**The formation energy of crystals that contain tungsten and the search for a target value**

I wanted to find out which of 13 crystals that contain tungsten had a formation energy of -0.7269 eV/atom, within 0.0300 eV/atom. The candidates were calculated one at a time with r2SCAN+D3(BJ) in VASP.

Earlier calculations had given the volume per atom for each candidate, as shown in the following table.

```
candidate         volume per atom (Å³)
TiWSe2S2 (P-6m2)                19.763
Nb2WMoSe8 (Pmm2)                21.234
TaW2MoS8 (Pmm2)                 18.252
ReW3Te4S4 (Pm)                  22.216
W2MoSe3S3 (Cm)                  19.328
WSeS (P-6m2)                    19.202
WSeS (C2/m)                     19.339
W2Mo2Se7S (P3m1)                20.160
WMoTeS3 (Cm)                    19.880
TiW2MoSe8 (Pmm2)                20.790
WMo3S8 (Pmm2)                   17.890
W4Se5O3 (Cm)                    17.398
W4Te7Se (Pm)                    25.457
```

Earlier results for crystals that contain tungsten showed that those with a larger volume per atom mostly had a higher formation energy, and this was used to guide the choice of candidates.

For the first candidate, WSeS (P-6m2), the formation energy was -0.7840 eV/atom. Because the result was too low, the search turned to a larger volume per atom. TiWSe2S2, with a volume per atom of 19.763 Å³, gave -1.0159 eV/atom. The result for TiWSe2S2 did not follow the rule of thumb and moved away from the target. Other factors besides the volume per atom must have played a part, and the search went on. To bring the value up, a candidate with a larger volume per atom was needed. The choice was ReW3Te4S4, at 22.216 Å³, and its result was -0.3572 eV/atom. A linear estimate from the last two results placed the target at a volume per atom of about 20.839 Å³. The nearest candidate left was TiW2MoSe8 (20.790 Å³), which gave -0.7522 eV/atom. Since this was close enough to -0.7269 eV/atom, this crystal was the one looked for and the search ended after four runs.